The aim is to find, among 11 crystals that contain tungsten, one with a density of states near the Fermi level of 0.45 states/eV per atom, within 0.03 states/eV per atom. Candidates are calculated one by one with RPBE in Elk. Geometries were taken from a prior relaxation with PBEsol. For all candidates, the mean atomic mass is known beforehand:

```
candidate         mean atomic mass (u)
WN (C2/m)                         98.9
WN (zinc blende)                  98.9
WN (P6_3/mmc)                     98.9
Ta2WCN2 (Amm2)                    97.6
WSi2 (I4/mmm)                     80.0
ZrW2N3 (P-3m1)                    83.5
NbW (CsCl type)                  138.4
NbWMo2 (Heusler)                 117.2
WN (wurtzite)                     98.9
NbNiWMo (F-43m)                  107.8
Ta2W (I4/mmm)                    181.9
```

Earlier results for crystals that contain tungsten show that those with a higher mean atomic mass mostly have a higher density of states near the Fermi level. This guides the choice. First calculated: WSi2, at 0.08 states/eV per atom. Since the value is below the target, a candidate with a higher mean atomic mass follows: NbNiWMo, at 107.8 u. Result: 1.21 states/eV per atom. Joining the last two results by a straight line, the target corresponds to a mean atomic mass near 89.1 u. Next is ZrW2N3, at 83.5 u, giving 0.43 states/eV per atom. It matches the target of 0.45 states/eV per atom. Search complete after three runs.